## Picking one of the crystals of three elements by its maximum zone-centre phonon frequency without LO shift

The goal is a maximum zone-centre phonon frequency without LO shift of 699 cm⁻¹, within 20 cm⁻¹. The candidates are 9 crystals of three elements. We calculate them one after the other with MACE-MPA-0, using MACE.

Earlier calculations give the mean nearest-neighbour distance of each candidate. The table lists them.

| candidate | mean nearest-neighbour distance (Å) |
|---|---|
| Ti3Al8Mo (Amm2) | 2.697 |
| Hf5B4C (R-3m) | 2.395 |
| Al2Co3Ag3 (Fmmm) | 2.696 |
| ZnTeO4 (P2/c) | 1.944 |
| Li2CuSb (Heusler) | 2.750 |
| Mg3Ge2O7 (Cmc2_1) | 1.938 |
| NbAl2Ni (Heusler) | 2.635 |
| ZnBeS2 (P-6m2) | 2.202 |
| Zr3Ti4N7 (R3m) | 2.185 |

Earlier results for crystals of three elements show a pattern. Those with a larger mean nearest-neighbour distance mostly have a lower maximum zone-centre phonon frequency without LO shift. This guides our choice. The search begins with NbAl2Ni, which gives 311 cm⁻¹. The result is too low, so we go to a smaller mean nearest-neighbour distance. The next candidate is Mg3Ge2O7 (mean nearest-neighbour distance 1.938 Å). We get 692 cm⁻¹. The search ends here, after two runs. This is the crystal we looked for.